At which strain along [001] under uniaxial stress does the volume per atom of PtSi (Pnma) reach 15.72 Å³, within 0.01 Å³? We answer this with revPBE calculations in SIESTA 5.4.2. Only 0, +1, +2 and +3 % are available as settings for the runs.

Our first run uses 0 % and returns 15.61 Å³.

The current value is too low. Physics tells us that stretching a crystal usually gives it more volume. On that basis we pick +1 % next and get 15.67 Å³.

From the last two runs, a linear estimate gives about +1.8 %. The nearest setting we can use is +2 %, and it gives 15.71 Å³.

This lies within the tolerance, so the search stops here after three runs.